This search looks for the pressure that brings the band gap of GeSnO4 (Cmmm) to 0.957 eV, to within 0.020 eV, using PBEsol calculations in GPAW. Runs are available only at the following settings: 0, 2.5, 5 and 7.5 GPa.

At 7.5 GPa, the first run yields 1.337 eV. With the first run at an end of the range and its value too high, only one direction is left to explore. The workflow continues with 2.5 GPa: 1.095 eV.

The last two runs define a straight line that meets the target at about -0.4 GPa. The nearest possible setting, 0 GPa, yields 0.968 eV. At 0 GPa the value is 0.968 eV, which meets the target. The search ends after three runs.

All runs from the steps above are collected in the following table in chronological order.

| pressure (GPa) | band gap (eV) |
|---|---|
| 7.5 | 1.337 |
| 2.5 | 1.095 |
| 0 | 0.968 |